Identification of a crystal with a specified electron affinity among sheets that contain nitrogen

This search concerns 8 sheets that contain nitrogen, of which one with an electron affinity within 0.1 eV of 3.2 eV is to be found. Each candidate is evaluated separately in GPAW 26.7.0 with HSE06@PBE. These calculations start from structures relaxed with a different method, rev-vdW-DF2.

The following values of band gap were taken from earlier calculations on the candidates.

```
candidate	form	band gap (eV)
Ge2IN	2 layers	1.3
Ge2BrN	2 layers	1.4
LiH2NO3	2 layers	4.4
Ge2NCl	2 layers	1.3
BN	turned 180°, B over B	5.5
AsN	3 layers	2.3
MoSiH4N2	single layer	3.1
InB2N3	single layer	4.3
```

The choice of candidates is guided by earlier results for sheets that contain nitrogen, in which a larger band gap mostly goes with a smaller electron affinity.

The search begins with InB2N3, giving 1.7 eV. Being below the target, the result points to a smaller band gap. For AsN (band gap 2.3 eV), the calculation gave 3.2 eV. The value falls within the tolerance, so the search was stopped at this crystal.